The aim is to find which of 9 crystals that contain cobalt has a Sommerfeld coefficient of 0.876 mJ/(K²·mol of atoms), within 0.030 mJ/(K²·mol of atoms). The Sommerfeld coefficient is calculated with PBEsol+DMFT in w2dynamics, one candidate at a time. Structural relaxation was done separately, with r2SCAN, before the properties were calculated. DMFT describes the paramagnet at 600 K. For each candidate, the quasiparticle mass enhancement has already been calculated. These values are given in the table that follows.

| candidate | structure | mass enhancement |
|---|---|---|
| CoPtSi | half-Heusler | 1.4 |
| ZrCoBC | P4/nmm | 1.3 |
| CoIr2Sn3 | Cmmm | 1.3 |
| Co4CuPt3O8 | R-3m | 1.0 |
| CoNiSi2 | Pmc2_1 | 1.2 |
| LiCoIrSi | F-43m | 1.3 |
| CoSi2 | fluorite | 1.1 |
| Ti2Co3PtIr2 | C2/m | 1.5 |
| LuGa5Co | P4/mmm | 1.1 |

For crystals that contain cobalt, earlier results show a general trend: where the quasiparticle mass enhancement is larger, the Sommerfeld coefficient is mostly larger. This trend guides the choice.

1. Starting with CoIr2Sn3, the search obtains a Sommerfeld coefficient of 1.185 mJ/(K²·mol of atoms).
2. The result lies above the target, so the search turns to CoNiSi2, whose quasiparticle mass enhancement of 1.2 is smaller. Its calculated value is 0.952 mJ/(K²·mol of atoms).
3. Since the result is above the target, a crystal with a smaller quasiparticle mass enhancement is chosen next. This is CoSi2, whose quasiparticle mass enhancement is 1.1, and its result is 0.869 mJ/(K²·mol of atoms).

This is close enough to the target of 0.876 mJ/(K²·mol of atoms), and the search among the crystals ends here.